Which thickness of a film with (001) faces gives the wanted electron affinity for Na2Be2O3 (P2_1/c)

This search looks for the thickness of a film with (001) faces that gives Na2Be2O3 (P2_1/c) an electron affinity of 1.434 eV. The tolerance is 0.008 eV. Each run uses HSE06@PBE in GPAW. The structures used here come from an earlier relaxation with r2SCAN. Only 4.9, 7.4, 9.8 and 12.3 Å can be used. Other settings are not available for runs.

A first calculation at 12.3 Å gives 1.372 eV. The first run used the setting at one end of the range. Its value was too low. Only settings on one side remain. The next run uses 7.4 Å. It gives 1.435 eV. The result meets the target of 1.434 eV within the tolerance. The search stops after two runs.